The task is to pick from 13 crystals of space group Pmm2 the one whose minimum optical phonon frequency is 33.61 cm⁻¹, to within 4.00 cm⁻¹. Each candidate in turn is calculated with PET-OMat-S, using UPET.

Earlier calculations give the bulk modulus of each candidate:

```
candidate     bulk modulus (GPa)
NbVCN                      306.3
Sr2Mn2SiGe                  36.7
CuAuPdSn                   116.4
Co2NiRh                    154.2
CuAg5Sn2                    73.9
TiCo3Ni3W                  217.9
NaScBi2As2                  33.9
Al3Ga3Sb4As2                50.6
Fe3Ni5                     171.9
Ti3MoSi4                   150.1
Mg2ScTa                     69.6
Al4SbAsP2                   67.8
ErZrHf2                     81.7
```

Earlier results for crystals of space group Pmm2 link the two properties: a higher bulk modulus usually means a higher minimum optical phonon frequency. We use this to choose.

Starting with CuAuPdSn, we obtain 52.57 cm⁻¹. This lies above the target. We move to a lower bulk modulus and pick ErZrHf2 (81.7 GPa). It gives 76.45 cm⁻¹. The rule of thumb failed for ErZrHf2. Its result is further from the target, so bulk modulus is not the whole story. The search continues. We need to come down, so we choose NaScBi2As2, whose bulk modulus is lower, at 33.9 GPa. This gives 36.58 cm⁻¹. That matches the target of 33.61 cm⁻¹. The search ends here.